Tuning the birefringence of LaYAl2O6 (R32) through the biaxial strain in the (0001) plane

To find the biaxial strain in the (0001) plane at which LaYAl2O6 (R32) attains a birefringence of -0.026, within 0.001, we performed a series of PBEsol calculations with VASP 6.6.1. Since runs are possible only at -2.4, -1.6, -0.8 and 0 %, the answer is restricted to these values.

Starting at 0 %, we obtain -0.038. The opening run used an extreme setting and fell short of the target. This left settings on only one side to test, so -1.6 % was tried next and yielded -0.028.

Because the value moved towards the target but fell short, we went on to -2.4 %, where the calculation yields -0.026. The result is thus within the tolerance, and the search concluded after three runs in total.